Calculations with PET-OMat-S in UPET are used to find which of 13 crystals of space group Amm2 has a minimum optical phonon frequency of 243.29 cm⁻¹. Candidates are taken one by one, and a deviation of up to 5.00 cm⁻¹ is accepted.

For each candidate, the bulk modulus is already known from previous calculations. The table lists these values.

| candidate | bulk modulus (GPa) |
|---|---|
| Zr2CoAg | 110 |
| AlGa7Au4 | 74 |
| TiCo4Ir2W | 247 |
| Co3Ni5B4 | 257 |
| Ti3WSi8 | 140 |
| VMoB2 | 282 |
| Co2Pt4Ge3 | 177 |
| Ca2CuGe | 41 |
| Zr2VPd3Si3 | 158 |
| HfTi3Si8 | 128 |
| Fe2CoNi8Pt | 190 |
| Zr3HfCN3 | 235 |
| FeCo2NiB4 | 279 |

Previous results for crystals of space group Amm2 suggest a link: a higher bulk modulus mostly comes with a higher minimum optical phonon frequency. The choice of candidates follows this.

1. First comes Co3Ni5B4, with a minimum optical phonon frequency of 135.57 cm⁻¹.
2. Too low. The search moves to a higher bulk modulus and takes VMoB2 (282 GPa). Its result is 241.96 cm⁻¹.

That matches the target of 243.29 cm⁻¹, so this is the crystal sought. The search stops here.